**The effective hole mass of crystals of four elements: locating a target value**

Which of the 11 crystals of four elements has an effective hole mass of 0.460 mₑ? A result within 0.060 mₑ is accepted, and the effective hole mass is obtained for each candidate separately from mBJ calculations in VASP. Before the values were computed, the structures were relaxed with PBEsol. Earlier calculations give the minimum direct gap of the candidates, which is tabulated below.

```
candidate   structure  minimum direct gap (eV)
Al2BAsP2        I-4m2                    1.488
Mg2TiSnO6          R3                    4.437
MgZn4SeS4         R3m                    3.156
CaZrAl2O6      P4/mmm                    3.306
YScAlN3          I4mm                    1.405
MgZn4CdO6        P3m1                    1.631
Cd2SeSO8         Amm2                    5.310
MgZnAl4O8       F-43m                    6.214
Mg4Te2SeS        P3m1                    2.899
Mg2ZnCdS4        P4mm                    2.773
Al5GaSb4P2         Cm                    1.102
```

Earlier results for crystals of four elements show that those with a larger minimum direct gap mostly have a larger effective hole mass. This is used to guide the choice of the next candidate.

Mg4Te2SeS is calculated first. The result is 0.658 mₑ. As the result is too high, Mg2ZnCdS4 is taken next, its minimum direct gap of 2.773 eV being smaller. The calculation gives 0.539 mₑ. Since the result exceeds the target, the next candidate should have a smaller minimum direct gap. MgZn4CdO6 is chosen (1.631 eV), and 1.393 mₑ is obtained. For MgZn4CdO6, the value departs from the target instead of approaching it, which shows that the minimum direct gap is not the only factor. The search goes on. A value above the target calls for a crystal with a smaller minimum direct gap. The choice falls on Al5GaSb4P2 (1.102 eV), which yields 0.323 mₑ. A straight line through the last two results puts the target at a minimum direct gap of about 1.170 eV. Of the remaining candidates, YScAlN3 comes nearest (1.405 eV), and it gives 0.494 mₑ. This crystal is therefore the one sought, and the search is ended.